# Matching a required effective electron mass within a set of crystals that contain aluminium

Calculations with r2SCAN in GPAW were run on one candidate at a time to find which of 14 crystals that contain aluminium had an effective electron mass of 0.44 mₑ, within 0.02 mₑ.

For each candidate, minimum direct gap was available from earlier calculations and is shown here.

| candidate | minimum direct gap (eV) |
|---|---|
| LiAlSn (half-Heusler) | 1.524 |
| YAl3O6 (R3) | 5.917 |
| Al3InO6 (Pm) | 2.682 |
| AlGaSbAs (P3m1) | 0.756 |
| AlGa3SbAs3 (Cm) | 0.851 |
| AlGaCu2Te2Se2 (C2) | 0.866 |
| AlIn3P4 (Pm) | 1.601 |
| ScAlCu2O4 (C2/m) | 2.337 |
| TaAlSiGeO8 (I-4m2) | 4.782 |
| Al4As3P (Pmm2) | 1.779 |
| MgAl2C2 (P-3m1) | 3.436 |
| Al4GeO8 (C2/m) | 4.829 |
| Al3GaSb2As2 (Pm) | 0.711 |
| AlGaIn2S6 (P1) | 1.971 |

Among crystals that contain aluminium, a larger minimum direct gap had mostly gone with a larger effective electron mass in earlier results, and the choice was guided by this.

Starting with Al4As3P, the result was 0.30 mₑ.

The value was too low. The search moved to a larger minimum direct gap with Al3InO6 (2.682 eV), which gave 0.38 mₑ.

A straight line through the last two results put the target at a minimum direct gap of about 3.359 eV. Of the remaining candidates, MgAl2C2 came nearest, with 3.436 eV, and it gave 0.36 mₑ.

MgAl2C2 went against the expected trend, moving the result away from the target. Since minimum direct gap did not account for this alone, the search continued. Being too low, the value called for a crystal with a larger minimum direct gap. Al4GeO8, at 4.829 eV, was chosen and gave 0.44 mₑ.

This crystal was accepted as the one sought, which ended the search.